## A target density of states near the Fermi level among crystals that contain silver

Calculations with MS2 in GPAW are run on one candidate at a time to find which of 11 crystals that contain silver has a density of states near the Fermi level of 0.50 states/eV per atom, within 0.01 states/eV per atom. The crystal structures used here had already been relaxed with r2SCAN before these calculations were run. The table below gives the mean atomic mass of each candidate, which was already known before the search began.

| candidate | structure | mean atomic mass (u) |
|---|---|---|
| LaAg | CsCl type | 123.39 |
| AlCuAg | P3m1 | 66.13 |
| InAgAu | half-Heusler | 139.89 |
| Ag3Pt | Cu3Au type | 129.67 |
| In2Ag2Au3Sn3 | Pm | 139.24 |
| InAg | P4/mmm | 111.34 |
| CuAg2Sn | Pmn2_1 | 99.50 |
| CdAg | CsCl type | 110.14 |
| InAg2 | P6_3/mmc | 110.19 |
| AgAu2Sn | P-6m2 | 155.13 |
| CsAgF3 | I4/mcm | 59.55 |

Since earlier results for crystals that contain silver show that those with a higher mean atomic mass mostly also have a higher density of states near the Fermi level, the mean atomic mass served as a guide in choosing the next candidate.

Calculating InAgAu first yields a density of states near the Fermi level of 0.40 states/eV per atom. Since the value lies below the target, the search moves to a higher mean atomic mass and takes AgAu2Sn (155.13 u), which yields 0.50 states/eV per atom. This crystal is therefore the one the search was looking for, found after two runs.